At which biaxial strain in the (001) plane does the mean nearest-neighbour distance of Cs2LiInCl6 (P4/mmm) come to 2.7116 Å, within 0.0020 Å? This is determined here by calculations with PBEsol, carried out in VASP 6.6.1. Only the settings -1.6, -0.8, 0, +0.8 and +1.6 % were available for the runs.

The search begins at −1.6 %, with a result of 2.6734 Å. At this point the result is too low. It is known that stretching a crystal usually moves its atoms apart. This points the search toward −0.8 %, where the value is 2.6828 Å. According to a straight line through the previous two runs, the target lies at about +1.65 %. At +1.6 %, the setting closest to this, the calculation gives 2.7119 Å. This is within the tolerance of the target, so the search ends here.